### Searching crystals of space group Cmcm for a target volume per atom

The search covers 12 crystals of space group Cmcm and seeks a volume per atom of 18.283 Å³, within 0.400 Å³. The volume per atom of each candidate is calculated separately with MACE-MPA-0 in MACE. The mean atomic mass of each candidate is already known and is listed below.

| candidate | mean atomic mass (u) |
|---|---|
| CaPtO3 | 56.6 |
| CoNi2B3 | 34.8 |
| NaFeF3 | 27.2 |
| MnPO4 | 25.0 |
| MnSO4 | 25.2 |
| CaPdS2O | 45.3 |
| YMgGe | 61.9 |
| Ti3Sn | 65.6 |
| RbCaYTe3 | 99.5 |
| MgZrO3 | 32.7 |
| Ti2Ta | 92.2 |
| ZrTiGe | 70.6 |

Within crystals of space group Cmcm, earlier results link a higher mean atomic mass to a larger volume per atom in most cases. The candidates are chosen accordingly. Starting with MgZrO3, the volume per atom is found to be 12.425 Å³. Too low a value calls for a higher mean atomic mass, so CaPdS2O (45.3 u) follows. It gives 17.732 Å³. To raise the value, the next candidate is CaPtO3, with a higher mean atomic mass of 56.6 u. Its result is 11.792 Å³. Contrary to the rule of thumb, CaPtO3 lies further from the target than the previous candidate. Other factors besides the mean atomic mass evidently matter, and the search goes on. Because the result is too low, ZrTiGe is calculated next. Its mean atomic mass of 70.6 u is higher, and it yields 18.328 Å³. The crystal therefore meets the requirement, and no further candidate is examined.